Looking among crystals of space group P3m1 that contain selenium for one with the wanted formation energy

Among 10 crystals of space group P3m1 that contain selenium, I looked for one with a formation energy of -0.6642 eV/atom to within 0.0300 eV/atom. The calculations were done with r2SCAN in VASP, one candidate at a time.

Here is the mean nearest-neighbour distance of each candidate, as known from earlier calculations:

\begin{tabular}{lr}
\hline
candidate & mean nearest-neighbour distance (Å) \\
\hline
MgZn5Se3S3 & 2.374 \\
Pb4Te2SeS & 2.967 \\
MgCd7Se2S6 & 2.544 \\
Na12Zn2SeS7 & 2.600 \\
MgZn7Se2S6 & 2.353 \\
Cd3Te2Se & 2.748 \\
Pb3TeSeS & 3.075 \\
Mg3Te2Se & 2.679 \\
Cd3Hg3SeS5 & 2.568 \\
CdSn2Te2Se & 3.019 \\
\hline
\end{tabular}

For crystals of space group P3m1 that contain selenium, earlier results suggest that the mean nearest-neighbour distance and the formation energy mostly rise together: a larger mean nearest-neighbour distance tends to mean a higher formation energy. I chose the candidates with this in mind.

The first calculation, for Cd3Hg3SeS5, gave -0.4862 eV/atom. Since the result is above the target, I moved to a smaller mean nearest-neighbour distance and took MgZn7Se2S6 (2.353 Å), which gave -1.0201 eV/atom. A linear estimate from the last two results points to a mean nearest-neighbour distance of about 2.496 Å. I took MgCd7Se2S6, the nearest of those left with 2.544 Å, and got -0.8833 eV/atom. After three runs, the search has come up empty. Going by the results so far and the rule we used to steer it, the crystal we want should have a mean nearest-neighbour distance between 2.544 Å and 2.568 Å, but none of the remaining candidates falls in that range. The closest we got was Cd3Hg3SeS5, at -0.4862 eV/atom.